### Search over the biaxial strain in the (001) plane for a desired strain normal to the plane of ZrHfO4 (I4_1/a)

Which biaxial strain in the (001) plane gives ZrHfO4 (I4_1/a) a strain normal to the plane of 0.5 %, within 0.1 %? To find out, we ran PBEsol calculations in SIESTA at several settings. The calculations are restricted to the following settings: -1, -0.5, +0.5 and +1 %.

We begin at -0.5 %, which yields 0.2 %.

Because a crystal that is stretched in a plane usually gets thinner across it, a result that is too low tells us which side of the range to try next. We therefore choose -1 % and obtain 0.5 %.

Since this matches the target of 0.5 % within the tolerance, no further runs are needed.